**Which of the crystals with the cubic perovskite structure has the maximum zone-centre phonon frequency without LO shift I want?**

Among 11 crystals with the cubic perovskite structure, I looked for a maximum zone-centre phonon frequency without LO shift of 734.8 cm⁻¹ to within 20.0 cm⁻¹, calculating one candidate at a time with SevenNet-l3i5 in SevenNet. I started from earlier calculations, which provide the volume per atom of every candidate, as listed below.

| candidate | volume per atom (Å³) |
|---|---|
| CaTiO3 | 11.8 |
| LaNbO3 | 13.7 |
| BaTiO3 | 13.1 |
| RbSnF3 | 21.3 |
| MgTiO3 | 11.3 |
| YAlO3 | 10.3 |
| CaCuH3 | 9.3 |
| SrTiO3 | 12.3 |
| KHgCl3 | 30.5 |
| KPbF3 | 22.7 |
| PbTiO3 | 12.5 |

Earlier results for crystals with the cubic perovskite structure show that those with a larger volume per atom mostly have a lower maximum zone-centre phonon frequency without LO shift, and I used this to guide my choice. I began with KHgCl3 and got 214.6 cm⁻¹. That is too low, so next comes a crystal with a smaller volume per atom: BaTiO3, with 13.1 Å³. It gives 454.9 cm⁻¹. The value is too low, so the next candidate has a smaller volume per atom: CaCuH3, at 9.3 Å³, giving 960.1 cm⁻¹. By a straight line through the last two points, the target should lie at a volume per atom near 11.0 Å³. I chose MgTiO3 (11.3 Å³) and got 614.3 cm⁻¹. Fitting a straight line to the last two results suggests a volume per atom of about 10.6 Å³. The nearest remaining candidate, YAlO3 with 10.3 Å³, gives 726.0 cm⁻¹. This crystal fits the target of 734.8 cm⁻¹, and I stopped there after five runs.